Which of the silicon-doped crystals reaches a target substitution energy

Candidates from a set of 12 silicon-doped crystals are calculated one at a time with PET-OMAD-S in UPET, until one shows a substitution energy of −1.33 eV within 0.20 eV. Earlier calculations provide the change in volume per atom for every candidate, as the following table shows.

| candidate | crystal structure | defect | change in volume (%) |
|---|---|---|---|
| AlGa4P2N3 | R3m | Si-doped, cell of 30 atoms | 4.73 |
| Zr2Ir | I4/mcm | Si-doped, cell of 24 atoms | −0.79 |
| GaSb | wurtzite | Si-doped, cell of 36 atoms | −0.19 |
| ZrTiAs2 | P-6m2 | Si-doped, cell of 32 atoms | −0.07 |
| BaRu2As2 | I4/mmm | Si-doped, cell of 25 atoms | −0.71 |
| Cu4SbAs | P4mm | Si-doped, cell of 24 atoms | −0.93 |
| GaN | zinc blende | Si-doped, cell of 32 atoms | −1.22 |
| Pd | fcc | Si-doped, cell of 27 atoms | −0.67 |
| Zn3Al2Pt3 | Pm | Si-doped, cell of 32 atoms | −0.13 |
| TiW3C2N2 | P3m1 | Si-doped, cell of 32 atoms | 3.14 |
| Cr2AlC | P6_3/mmc | Si-doped, cell of 32 atoms | −0.71 |
| Ta3Al5 | P4/mmm | Si-doped, cell of 32 atoms | −0.52 |

We rely on earlier results for silicon-doped crystals, in which a larger change in volume per atom mostly accompanies a higher substitution energy, to select among the candidates.

The search begins with Si-doped Zr2Ir, which yields −0.23 eV.

The value exceeds the target, and we choose Si-doped GaN, whose change in volume per atom is smaller at −1.22 %. It gives −1.47 eV.

The result identifies this crystal as the one sought.